### Finding the biaxial strain in the (10-10) plane that gives SiC (wurtzite) a chosen isotopically pure lattice thermal conductivity at 300 K

Using PBEsol in VASP 6.6.1, we look for the biaxial strain in the (10-10) plane that brings the isotopically pure lattice thermal conductivity at 300 K of SiC (wurtzite) to 745 W/(m K), within 9 W/(m K). Keep in mind that the settings are fixed in advance. Only -2.25, -1.5, -0.75 and 0 % can be used.

The first run, at −0.75 %, gives 619 W/(m K). This is too low, and a single run does not show which way to go. So a second run is made at −1.5 %. It gives 683 W/(m K).

Following a straight line through the last two points, the target should lie near −2.23 %. So the next run is at −2.25 %, the closest setting, and gives 747 W/(m K). With this result close enough to 745 W/(m K), the search ends after three runs.